**Maximum zone-centre phonon frequency without LO shift of GaAlN2 (P-4m2) as a function of biaxial strain in the (001) plane: locating a target value**

The aim is to find the biaxial strain in the (001) plane at which the maximum zone-centre phonon frequency without LO shift of GaAlN2 (P-4m2) reaches 728.4 cm⁻¹, to within 3.0 cm⁻¹. This is answered with r2SCAN+D3(BJ) calculations in the unnamed code. The set of permitted settings is limited to -2, -1, 0, +1 and +2 %, and any run must use one of these.

Starting at +2 % yields 689.2 cm⁻¹. The first run was made at one end of the range of settings, and its value came out too low. Only settings on one side of it therefore remain, so 0 % was run next, giving 716.1 cm⁻¹. Fitting a straight line to the last two results puts the target at roughly −0.9 %. The closest setting that can be used is −1 %, and it gives 729.5 cm⁻¹. This falls within tolerance, so the search is complete after three runs.